The task is to determine the pressure at which the mean nearest-neighbour distance of Al2HgTe4 (I-4) reaches 2.61 Å, within 0.01 Å. This is addressed by calculations with PBEsol in GPAW 26.7.0. Only the following settings can be evaluated: 0, 1, 2 and 4 GPa.

A first calculation at 0 GPa yields 2.66 Å. The value so far is too high. Since pressure usually brings the atoms closer together, the next run uses 2 GPa, which gives 2.63 Å. From a straight line through the previous two points, the target should be reached at roughly 3.3 GPa. The next run, at 4 GPa, gives 2.61 Å. This is within the tolerance of the target, and the search ends.